Among 14 crystals of space group P6_3/mmc that contain cobalt, a crystal is sought whose formation energy equals -0.349 eV/atom, within 0.020 eV/atom. Each candidate is calculated in turn with PBEsol in GPAW 26.7.0.

Values of the mean nearest-neighbour distance, taken from earlier calculations, are shown for every candidate in the table.

| candidate | mean nearest-neighbour distance (Å) |
|---|---|
| CoGe | 2.2958 |
| MnCoGe | 2.3897 |
| InCoAu | 2.6308 |
| BaCoO3 | 2.0608 |
| Co2Si | 2.2924 |
| MnCoSn | 2.5297 |
| TiCo2 | 2.4345 |
| MnCoSi | 2.3334 |
| InCoCu | 2.5247 |
| Co2Ge | 2.3470 |
| NbCo2 | 2.4761 |
| Co3W | 2.4709 |
| CoCuSn | 2.5214 |
| TaCo2 | 2.4761 |

Previous results show a trend within crystals of space group P6_3/mmc that contain cobalt: a larger mean nearest-neighbour distance mostly goes with a higher formation energy. The search uses this to choose.

The search starts with BaCoO3, whose formation energy is found to be -1.887 eV/atom.

This is too low, so a crystal with a larger mean nearest-neighbour distance comes next: NbCo2, whose mean nearest-neighbour distance is 2.4761 Å. It gives -0.203 eV/atom.

A straight line through the last two results places the target at a mean nearest-neighbour distance of about 2.4401 Å. Of the remaining candidates, TiCo2 comes closest (2.4345 Å), and it gives -0.350 eV/atom.

In total three runs were needed to find the crystal that was looked for.